Using VASP with PBE, we search for the biaxial strain in the (001) plane at which the density of GeSnN2 (Ima2) equals 6.29 g/cm³, allowing 0.01 g/cm³. Runs can be performed at -1, -0.5, 0, +0.5 and +1 %, but not at any intermediate setting.

Starting at +1 %, we obtain 6.24 g/cm³. So far the value is too low. We know that stretching a crystal usually lowers its density, so the search continues with 0 % and obtains 6.34 g/cm³.

A straight line through the last two runs reaches the target at about +0.50 %. The nearest available setting, +0.5 %, gives 6.29 g/cm³. The result falls within the tolerance, and no further runs are needed.